Calculations with VASP 6.6.1, using PBEsol, are performed candidate by candidate in order to find which of 10 films that contain lead has a band gap of 1.4 eV, within 0.1 eV.

The mean nearest-neighbour distance of every candidate is already known from previous calculations. The values are as follows.

\begin{tabular}{lrrr}
\hline
candidate & crystal structure & film & mean nearest-neighbour distance (Å) \\
\hline
HgPbS2(11-20) & R3m & 8.2 Å & 2.53 \\
PbO2(001) & rutile & 3.4 Å & 2.09 \\
MoPbO4(001) & I4\_1/a & 9.0 Å & 1.90 \\
PbS(001) & rock salt & 12.0 Å & 2.74 \\
Zr3PbSb2(001) & – & 8 Å, Pb at the surface & 2.91 \\
PdPb2(101) & I4/mcm & 11.1 Å & 2.84 \\
Pb5TeSe2S2(11-20) & R-3m & 6.5 Å & 2.83 \\
Cd2Pb3Te4Se(11-20) & R-3m & 8.8 Å & 2.85 \\
PbClF(100) & P4/nmm & 8.1 Å & 2.52 \\
CaPbTe2(11-20) & – & 9 Å, Te at the surface & 3.05 \\
\hline
\end{tabular}

In earlier results for films that contain lead, the mean nearest-neighbour distances and band gaps have mostly moved in opposite directions, a larger mean nearest-neighbour distance usually meaning a smaller band gap. The selection follows this pattern. We begin with Cd2Pb3Te4Se(11-20), which gives 0.7 eV. Being too low, the result points towards a smaller mean nearest-neighbour distance. The choice falls on HgPbS2(11-20) (2.53 Å), which gives 1.4 eV. This is the crystal that was looked for, and no further candidates need be examined.